## Finding the pressure that gives ZrTi5 (P-6m2) the wanted lattice parameter a

We want to find the pressure at which ZrTi5 (P-6m2) has a lattice parameter a of 2.9044 Å, give or take 0.0070 Å. To find it, we run WC in Quantum ESPRESSO. The set of possible runs is limited to 0, 5, 10 and 20 GPa.

Our first setting is 0 GPa, and it gives 2.9444 Å.

The value so far is too high. We know that pressure usually shortens the lattice parameters, so the next setting should lie on the side that corrects this. That points to 5 GPa, which gives 2.9031 Å.

Since this is within the tolerance of the target value, there is no need for another run.